# Selection among crystals of the CsCl type by elastic constant C11

Calculations with rev-vdW-DF2 in VASP, performed for one candidate at a time, were used to find which of 8 crystals of the CsCl type has an elastic constant C11 of 313.4 GPa, within 9.0 GPa. The mean nearest-neighbour distance of each candidate, known from earlier calculations, is listed in the following table.

\begin{tabular}{lr}
\hline
candidate & mean nearest-neighbour distance (Å) \\
\hline
FePd & 2.6170 \\
YZn & 3.0724 \\
AlNi & 2.4918 \\
RuSi & 2.5366 \\
AlCo & 2.4557 \\
AlRu & 2.5902 \\
AlIr & 2.6033 \\
YIn & 3.2325 \\
\hline
\end{tabular}

In earlier results for crystals of the CsCl type, those with a larger mean nearest-neighbour distance were mostly found to have a lower elastic constant C11, and the candidates were selected accordingly. With AlRu as the first candidate, the elastic constant C11 is 328.1 GPa. Next, FePd was chosen for its larger mean nearest-neighbour distance of 2.6170 Å, since the previous value was too high. It yields 123.6 GPa. The result falls short of the target. Moving to a smaller mean nearest-neighbour distance, we calculated AlIr (2.6033 Å) and obtained 313.7 GPa. Accordingly, this is the crystal being sought, found after three runs.